The task is to find which of 11 crystals that contain tellurium has a density of 6.01 g/cm³, within 0.10 g/cm³. The density is calculated for one candidate at a time with PBE in VASP. The mean atomic mass of each candidate is already known and is listed below.

| candidate | mean atomic mass (u) |
|---|---|
| ScInTeSe (P4/mmm) | 91.59 |
| Cd3HgTe4 (P-4m2) | 131.03 |
| In5Mo2Te (P6/mmm) | 111.70 |
| Ti2TeS (C2/m) | 63.85 |
| CdTe6 (P6/mmm) | 125.43 |
| Sn2TeO3 (P6/mmm) | 68.84 |
| BaNa2Te2 (I4/mmm) | 87.70 |
| Re2Te (Pnnm) | 166.67 |
| Pb3Te2Se (P-3m1) | 159.30 |
| Zn2BeTe3 (P4mm) | 87.10 |
| Be3TeSe2 (Imm2) | 52.10 |

The choice of candidate follows a trend from earlier results for crystals that contain tellurium: where the mean atomic mass is higher, the density is mostly higher as well.

1. Calculation of BaNa2Te2 comes first and gives 4.24 g/cm³.
2. With the value too low, In5Mo2Te follows, with a higher mean atomic mass of 111.70 u. It yields 3.88 g/cm³.
3. The result for In5Mo2Te moved away from the target, against the rule of thumb, so mean atomic mass is not all that counts. The search continues. Since the value is below the target, a crystal with a higher mean atomic mass is chosen next. This is CdTe6, at 125.43 u, and it gives 5.52 g/cm³.
4. The last two results define a straight line that meets the target at a mean atomic mass of about 129.53 u. The nearest remaining candidate, Cd3HgTe4 at 131.03 u, yields 5.97 g/cm³.

This crystal is the one that was looked for, and the search ends after four runs.